### Reaching a target density in WMo3 (P4/mmm) by adjusting the biaxial strain in the (001) plane

For WMo3 (P4/mmm), the aim is a density of 12.59 g/cm³, within 0.02 g/cm³. The biaxial strain in the (001) plane is varied, and each setting is calculated with PBEsol in GPAW. No settings other than -0.75, 0, +0.75 and +1.5 % can be run.

The search begins at -0.75 %, which yields 12.83 g/cm³.
So far the value is too high. The relevant fact is that stretching a crystal usually lowers its density. Accordingly, 0 % is tried next. Its result is 12.71 g/cm³.
A linear estimate based on the two most recent runs gives about +0.75 %. The nearest setting available is +0.75 %, and the result there is 12.59 g/cm³.
This meets the target of 12.59 g/cm³ within the tolerance. Three runs were needed in total.